Among 12 tin-doped crystals that contain germanium, one with a substitution energy of 4.3 eV within 0.1 eV is sought. Candidates are calculated one after another using PBE in GPAW 26.7.0. The change in volume per atom of every candidate is known from earlier calculations and is given in the following table.

```
candidate  crystal structure                      defect  change in volume (%)
Si5Ge                   C2/m  Sn-doped, cell of 24 atoms                  1.95
Pt3SiGe                 Cmcm  Sn-doped, cell of 30 atoms                  1.26
Si5Ge3C2                  C2  Sn-doped, cell of 30 atoms                  1.72
SiGe                    Imm2  Sn-doped, cell of 32 atoms                  1.46
Ge3N4                  I-43d  Sn-doped, cell of 28 atoms                  2.38
Si3Ge3C2                P3m1  Sn-doped, cell of 32 atoms                  1.62
AlCuGe2P4                I-4  Sn-doped, cell of 32 atoms                  2.36
MoSiGe                  I4mm  Sn-doped, cell of 27 atoms                  1.81
TaSiGe                P3_212  Sn-doped, cell of 27 atoms                  3.12
NaAlGe                P4/nmm  Sn-doped, cell of 24 atoms                  2.29
Si3Ge4                   R3m  Sn-doped, cell of 42 atoms                  1.13
Ge                     Pm-3m  Sn-doped, cell of 32 atoms                  1.39
```

Earlier calculations on tin-doped crystals that contain germanium indicate that change in volume per atom and substitution energy mostly rise together: a larger change in volume per atom usually accompanies a higher substitution energy. The candidates are chosen accordingly. The search begins with Sn-doped MoSiGe, whose substitution energy comes out as 1.0 eV. Since the result is too low, Sn-doped TaSiGe is chosen next for its larger change in volume per atom (3.12 %). Its calculation yields 4.3 eV. This crystal is therefore the one sought, and the search ends.